The objective is a lattice thermal conductivity at 300 K of 27.6 W/(m K) for ZnAl2O4 (spinel), to within 0.1 W/(m K), by adjusting the strain along [001] under uniaxial stress. Each run is a PBEsol calculation in VASP. Only the following settings can be evaluated: 0, +0.8, +1.6 and +2.4 %.

A first calculation at 0 % yields 28.8 W/(m K). With the first run at the limit of the range giving too high a value, the remaining settings all lie on one side of it. Of these, +1.6 % is taken next. The result is 27.5 W/(m K). The result is close enough to the target, and the search stops after two runs.